At which biaxial strain in the (0001) plane does the density of ZnS (P6_3mc) attain 3.990 g/cm³, within a tolerance of 0.008 g/cm³? This question is addressed by PBE calculations in VASP 6.6.1. Calculations could be carried out only at -1.6, -0.8, 0, +0.8 and +1.6 %.

The first run, at 0 %, gives 4.006 g/cm³.

The value obtained so far is too high. Since stretching a crystal usually lowers its density, the next run used +1.6 %, which gave 3.920 g/cm³.

The target lies between the results at 0 % and +1.6 %, so the next run is made at +0.8 %, between them. It gives 3.964 g/cm³.

The search concludes without a suitable setting. Between the neighbouring settings 0 % and +0.8 % the result passes through the target of 3.990 g/cm³, yet neither value is within the tolerance. Of the two, 0 % comes closest, with 4.006 g/cm³, and a linear estimate places the target at roughly +0.30 %.